At which biaxial strain in the (111) plane does the band gap of Ba2ZrPbO6 (Fm-3m) reach 2.48 eV, within 0.02 eV? We answer this with r2SCAN calculations in VASP 6.6.1. The settings available for the runs are -1.5, -0.75, 0, +0.75 and +1.5 %, and no others.

The first run, at 0 %, gives 2.73 eV.

That is too high. One run does not show which way to go, so a second run follows at -0.75 %. It gives 2.82 eV.

A straight line through the last two runs reaches the target at about +2.08 %. The nearest available setting is +1.5 %, which gives 2.49 eV.

That result is close enough to the target of 2.48 eV, and we stop after three runs.